Find, among 10 crystals of three elements, one with a minimum direct gap of 0.9 eV within 0.1 eV. Each candidate is calculated in turn with optB88-vdW in VASP 6.6.1. Before these calculations, the crystal structures were relaxed with PBE. For each candidate, the mean atomic mass is given:

```
candidate  structure  mean atomic mass (u)
ZnSiO3        Pmn2_1                  28.3
Al7Sb3As4        R3m                  61.0
Ga3AsP2        I-4m2                  57.7
Al5AgS8        F-43m                  35.7
ScInO3           R3c                  41.6
ScInN2          R-3m                  46.9
ZrSiC2        P6_3mc                  35.8
CsAlH4         I-4m2                  27.3
TaNO          P2_1/c                  70.3
Al3GaO6           R3                  24.7
```

Use the trend found earlier for crystals of three elements: a higher mean atomic mass mostly means a smaller minimum direct gap.

The first candidate is ScInN2, with a minimum direct gap of 2.3 eV.

To bring the value down, we choose a higher mean atomic mass. Ga3AsP2 has 57.7 u and gives 0.9 eV.

This is the one looked for. It agrees with 0.9 eV within the tolerance.